### Tuning the change in volume per atom of K2NbSbO6 (P4/mmm) by pressure

The question is at what pressure the change in volume per atom of K2NbSbO6 (P4/mmm) reaches -8.62 %, to within 0.30 %. It is answered by calculations with PET-MAD-S 1.6+D3(BJ) in UPET. Worth bearing in mind that runs are limited to 5, 10, 15 and 20 GPa.

Starting at 5 GPa, the result is -2.65 %. Value too high on the first run, at the limit of the range. With only one side left to try, 15 GPa is the obvious next step. It returns -6.91 %. Drawing a straight line through the last two points puts the target near 19.0 GPa. We run the nearest available setting, 20 GPa, and get -8.67 %. That is near enough to -8.62 %. Search finished after three runs.